## Using the biaxial strain in the (001) plane to reach a given density for Cr3GaN (Pm-3m)

For Cr3GaN (Pm-3m), which biaxial strain in the (001) plane gives a density of 7.49 g/cm³, to within 0.02 g/cm³? Calculations with PBEsol, run in VASP, will tell us. Calculations are possible at -1, 0, +1 and +2 %, but not at any setting in between.

At 0 %, the first calculation gives 7.38 g/cm³.
At this stage the value is too low. We know that stretching a crystal usually lowers its density, so we move to -1 % and obtain 7.49 g/cm³.
That is within the tolerance, so the search finishes after two runs.